The aim is to find, among 9 crystals of four elements, one whose effective electron mass is 0.462 mₑ within 0.050 mₑ. Candidates are done one at a time, with PBEsol in CP2K. The minimum direct gap of each candidate is known from earlier calculations. The table lists it.

| candidate | minimum direct gap (eV) |
|---|---|
| NaLaZr2O6 (P4/mmm) | 3.23 |
| Mg2SiSnN4 (I-4) | 2.56 |
| Ba2CdHgSe4 (Pmn2_1) | 0.90 |
| Li2TaNbSe6 (R3) | 0.64 |
| Cs2NaYCl6 (Fm-3m) | 5.10 |
| Rb2KTaO8 (I-42m) | 3.22 |
| Sr2TiPbO6 (I4/m) | 1.64 |
| Sc2AlGaSe6 (R3) | 1.18 |
| La2TiZnO6 (Fm-3m) | 2.77 |

Earlier results on crystals of four elements give a trend. Where the minimum direct gap is larger, the effective electron mass is mostly larger. The choice of candidate follows it.

First comes Mg2SiSnN4, with an effective electron mass of 0.259 mₑ. The result lies below the target. Next is Rb2KTaO8, with a larger minimum direct gap of 3.22 eV. It gives 1.434 mₑ. By a straight line through the last two results, the target lies near a minimum direct gap of 2.67 eV. La2TiZnO6 comes closest among the rest (2.77 eV) and gives 0.451 mₑ. This is the crystal sought. The search took three runs.